We search for the share of Al replaced by Ga that brings the volume per atom of Al2PN (P3m1) to 15.405 Å³, allowing 0.020 Å³, using r2SCAN+D3(BJ)-ATM in the unnamed code. Calculations can be done at 0, 25, 50, 75 and 100 % only, which sets the resolution of the answer.

We start at 50 % and obtain 15.353 Å³. The first value is too low, and one point gives no direction. The run at 0 % returns 14.847 Å³. Reversing direction, the run at 75 % returns 15.403 Å³. This is within the tolerance, so the search stops here.

All runs so far are collected below in the order they were carried out.

| share replaced (%) | volume per atom (Å³) |
|---|---|
| 50 | 15.353 |
| 0 | 14.847 |
| 75 | 15.403 |